# Tuning the volume per atom of As3N5 (Imm2) by biaxial strain in the (100) plane

This page records a search for the biaxial strain in the (100) plane that brings the volume per atom of As3N5 (Imm2) to 11.108 Å³ (tolerance 0.050 Å³), using PBEsol as implemented in VASP. The setting may take the values -2.4, -1.2, 0, +1.2 and +2.4 % and no others.

The search begins at 0 %, where the result is 11.362 Å³. So far the value is too high. It is known that stretching a crystal usually gives it more volume. The search therefore continues with -1.2 %, and the result is 11.105 Å³. The result is within the tolerance, so no further runs are needed. The search required two runs in total.